To find the strain along [1-100] under uniaxial stress at which the transverse strain of Sb2Te3 (R-3m) is 0.29 %, within 0.05 %, I ran a series of calculations with r2SCAN+D3(BJ) in the unnamed code. The settings open to us are -1.6, -0.8, +0.8 and +1.6 %, and no other values can be run.

My starting point was +1.6 %, and the result there was −0.53 %. The value so far was too low, and since a crystal that is stretched in one direction usually shrinks across it, the next setting had to lie on the side that corrects this. I chose +0.8 %, which gave −0.26 %.

A linear estimate from the last two runs gives roughly −0.83 %, and since −0.8 % is the nearest available setting, I ran that and obtained 0.27 %. Since this lies within the tolerance, the search was complete after three runs.